## Finding the strain along [11-20] under uniaxial stress at which Mo2TeSe3 (P3m1) attains a chosen volume per atom

I sought the strain along [11-20] under uniaxial stress at which the volume per atom of Mo2TeSe3 (P3m1) reaches 20.628 Å³ within 0.010 Å³, using PBE+D3(BJ) calculations in VASP. Calculations can be carried out only at the following settings: -1, -0.5, 0, +0.5 and +1 %.

My first run used +1 % and gave a value of 20.892 Å³.
Given that stretching a crystal usually gives it more volume, and that the value so far was too high, the appropriate next setting was +0.5 %. At this setting I found 20.828 Å³.
A linear estimate from the last two runs places the target near -1.06 %. I therefore ran at -1 %, the closest setting available, and obtained 20.633 Å³.
With this value inside the tolerance, I stopped the search after three runs in total.